### Screening crystals of space group Cm by band gap

This search goes through 10 crystals of space group Cm to find one with a band gap of 1.4 eV within 0.1 eV. Candidates are calculated one by one using PBEsol in the unnamed plane-wave code. We start from the formation energy of each candidate, which earlier calculations provide. The table shows the values.

| candidate | formation energy (eV/atom) |
|---|---|
| In5Bi2AsP2 | -0.054 |
| AlGa4SbAs4 | -0.278 |
| TiRuW2O8 | -2.009 |
| Si12Ge3Sn | 0.040 |
| AlGa3SbAs2P | -0.286 |
| LaGdY10 | 0.011 |
| ZrTi2Pb3O9 | -2.427 |
| Y3Al3In2N8 | -0.957 |
| ZnAlCuSe3 | -0.611 |
| GaAlN2 | -1.025 |

We can use a trend from earlier results here. For crystals of space group Cm, those with a higher formation energy mostly have a smaller band gap. We start with In5Bi2AsP2, which gives 0.0 eV. To bring the result up, we choose GaAlN2, whose formation energy of -1.025 eV/atom is lower. Its result is 2.9 eV. A linear estimate from the last two results points to a formation energy of roughly -0.523 eV/atom. The closest candidate left is ZnAlCuSe3, at -0.611 eV/atom, which gives 0.6 eV. Drawing a straight line through the last two points, we expect the target near a formation energy of -0.755 eV/atom. We pick Y3Al3In2N8 (-0.957 eV/atom), the nearest remaining, and get 1.2 eV. The search stops here with no hit. Judging from the results and the selection rule, the formation energy of the wanted crystal should lie between -1.025 eV/atom and -0.957 eV/atom, and no candidate left on the list has a formation energy in that window. For reference, the nearest value came from Y3Al3In2N8: 1.2 eV.